## Adjusting biaxial strain in the (001) plane to reach a target band gap in Al4AsP3 (Cm)

This search looks for the biaxial strain in the (001) plane that brings the band gap of Al4AsP3 (Cm) to 1.44 eV within 0.01 eV. All runs use PBE+D3 in SIESTA. Before these calculations, all structures were relaxed with PBE. The available settings are 0, +1.2, +2.4 and +3.6 %, and runs at settings in between are not possible.

At +2.4 %, the first result is 1.33 eV. The result lies below the target. To find out which way to move, a second run is made at 0 %, giving 1.50 eV.

Next, +1.2 % is chosen as the setting nearest to +0.8 %, where a straight line through the last two runs meets the target. It gives 1.44 eV. The search is complete after three runs, since the value meets the tolerance.

All of the runs mentioned above appear in the following table, in the order they were carried out.

| strain (%) | band gap (eV) |
|---|---|
| 2.4 | 1.33 |
| 0 | 1.50 |
| 1.2 | 1.44 |